It is to be determined at which number of layers the electron affinity of HfS2 (CdI2 type) reaches 5.13 eV, within 0.01 eV. This is answered by calculations with PBE+D3(BJ) in GPAW 26.7.0. Runs are restricted to the settings 1, 2, 3 and 5 layers.

The search is started at 5 layers, where 5.24 eV is found. The first run was made at the extreme setting of the range, and the value obtained there was too high. Only settings on one side remain, so 3 layers is run next. It gives 5.22 eV.

The last step went in the right direction but not far enough, so the next run is made further on, at 2 layers. It gives 5.19 eV. Moving on in the same direction, a run at 1 layer is made, giving 5.13 eV. The target is thereby met within the tolerance, so no further runs are made.